**A crystal with the target effective hole mass among crystals that contain boron**

Which of these 8 crystals that contain boron has an effective hole mass of 0.224 mₑ, within 0.030 mₑ? I answered this with GLLB-SC calculations in GPAW, one candidate after another. The geometries come from an earlier relaxation with r2SCAN.

I list the band gap of each candidate here, as known from earlier calculations.

```
candidate          band gap (eV)
B2SbP (R3m)                  0.6
B6P (R-3m)                   3.6
BAs (zinc blende)            1.7
BP (zinc blende)             1.8
InBO3 (R-3c)                 5.3
Ga7BN8 (Pm)                  3.6
AlBN2 (Pca2_1)               7.5
BN (zinc blende)             6.6
```

For crystals that contain boron, earlier results suggest that the effective hole mass is mostly larger when the band gap is larger. I pick the next candidate with this in mind.

For InBO3, the first candidate, I get 1.556 mₑ.

Too high, so I move to a smaller band gap and pick BAs (1.7 eV). The result is 0.229 mₑ.

I stopped here, since this crystal fits the target of 0.224 mₑ.